At which pressure does the density of states near the Fermi level of CoSe (NiAs type) come to 0.99 states/eV per atom, within 0.01 states/eV per atom? Calculations with vdW-DF-C09, run in SIESTA, are used to settle this. No runs can be made between the listed settings, which are 0, 2, 4 and 8 GPa.

A first calculation at 2 GPa yields 1.02 states/eV per atom. As the result is too high and the direction of change is not yet known, the workflow tries 0 GPa next and obtains 1.05 states/eV per atom. Drawing a straight line through the two most recent results puts the target near 4.0 GPa, so the next run uses the closest available setting, 4 GPa, and obtains 0.99 states/eV per atom. The value is close enough to the target, and the workflow ends the search at this point.